# Search among crystals that contain magnesium for a target formation energy

This search covers 11 crystals that contain magnesium. It looks for a formation energy of -0.60 eV/atom, within 0.09 eV/atom. Each run is a PBE calculation in SIESTA for a single candidate. The mean atomic mass is available for all candidates. The table shows it.

```
candidate      structure  mean atomic mass (u)
MgBeO2              P3m1                    16
Mg3Bi2             P-3m1                    98
Mg4SiGe2SnN8          P1                    31
BaSrCaMgGe2O8       P3m1                    40
Mg5Zn5Au2             Pm                    70
MgSiN2              P3m1                    20
MgCuNF              P3m1                    30
Mg3ZnHg2Te6         P3m1                   109
CaMgCl4           P4/mmm                    34
Mg2TaBiN4          I-4m2                    62
MgZn2Pd          Heusler                    65
```

The choice of candidates relies on earlier results for crystals that contain magnesium. There, the formation energy mostly rises with the mean atomic mass. Those with a higher mean atomic mass mostly have a higher formation energy.

Mg5Zn5Au2 is calculated first. It gives -0.02 eV/atom. Since the value is too high, BaSrCaMgGe2O8 follows. Its mean atomic mass of 40 u is lower. The calculation gives -2.46 eV/atom. The target should lie near a mean atomic mass of 63 u, by a straight line through the last two results. Mg2TaBiN4 has 62 u, the nearest value left. The calculation gives -0.53 eV/atom. The condition is fulfilled by this crystal. No further candidates are examined.